### Debye temperature across crystals of four elements: search for a target value

Which of 13 crystals of four elements has a Debye temperature of 288.4 K, within 4.0 K? The Debye temperature is calculated with EAM in LAMMPS 22 Jul 2025, one candidate at a time. The table below lists the mean atomic mass of each candidate, which is already known.

```
candidate     structure  mean atomic mass (u)
Fe2CoNiPd2         Amm2                 73.69
Fe3Ni4Pd2Pt3       Pmm2                100.03
FeCoNiPd           P2/m                 69.97
Fe3CoNiPt          Amm2                 80.04
Fe2Ni8PdPt           Pm                 73.56
Fe2CoNi2Pt3        Cmmm                109.16
Fe6Co2Ni3Pt          Pm                 68.67
FeCoNiPd           Pmmm                 69.97
Ta4Co2WMo        P4/mmm                140.18
FeCoPdPt           Pmmm                104.07
FeCo2Ni4Au         Pmm2                 75.68
NiCu7Ag2Pt2        Pmmm                 92.45
CoNiCuPt           P4mm                 94.06
```

For crystals of four elements, a higher mean atomic mass has mostly gone with a lower Debye temperature in earlier results. The choice is guided by that.

A first calculation, for Ta4Co2WMo, returns 250.8 K.

Below target, so the search moves to a lower mean atomic mass: Fe2CoNi2Pt3 at 109.16 u gives 266.9 K.

Since the result falls short of the target, Fe3Ni4Pd2Pt3 follows, with a lower mean atomic mass of 100.03 u, and yields 289.8 K.

The search ends here, after three runs: this crystal meets the target, 288.4 K.